**Share of Sc replaced by Lu and the volume per atom of ScAuSn (half-Heusler)**

For ScAuSn (half-Heusler), the question was at which share of Sc replaced by Lu its volume per atom would equal 21.9 Å³, within 0.1 Å³. It was answered with PET-OMAD-S calculations run in UPET 0.3.1. Only 0, 25, 50, 75 and 100 % were available as settings for the runs.

The first calculation was done at 50 % and gave 22.8 Å³. Since the result was too high and a single run did not show the direction, 75 % was tried next. The value there was 23.3 Å³.

A linear estimate from the last two runs put the target at about 5 %, so the next run was at 0 %, the closest setting available. It gave 22.0 Å³. The result matched the target of 21.9 Å³ within the tolerance, and no further runs were made.